# Tuning the minimum direct gap of ScAl2GaN4 (P-42m) by biaxial strain in the (001) plane

We want the biaxial strain in the (001) plane at which ScAl2GaN4 (P-42m) has a minimum direct gap of 5.071 eV, to within 0.010 eV. The runs below use B3LYP in PySCF 2.15.1. The structures used here were first relaxed with PBEsol. The tabulated values were then calculated on those fixed structures. Keep in mind that the calculations are available at -1.6, -0.8, 0, +0.8 and +1.6 % and at no other settings.

Run 1 is at 0 % and yields 5.226 eV. Too high. One run is not enough to know which way to go, so the next run is at −1.6 %. It gives 5.286 eV. The last step went the wrong way, so the next run is at +1.6 %, on the other side. It gives 5.068 eV. This is acceptably close to the target of 5.071 eV, so the search is complete. For reference, interpolating between the runs puts exactly 5.071 eV at about +1.570 %.